At which pressure does InBN2 (R3m) reach a density of 6.315 g/cm³, within 0.020 g/cm³? We answer that by running PBEsol calculations in GPAW. The runs are limited to 0, 2.5, 5 and 10 GPa, with nothing in between.

At 0 GPa, the result is 6.154 g/cm³.
The value so far is too low, and we know that pressure raises the density. That points us to 5 GPa, which gives 6.323 g/cm³.
This is close enough to 6.315 g/cm³, within the tolerance, so the search is done after two runs.
For the record, interpolation between the runs puts exactly 6.315 g/cm³ at about 4.76 GPa.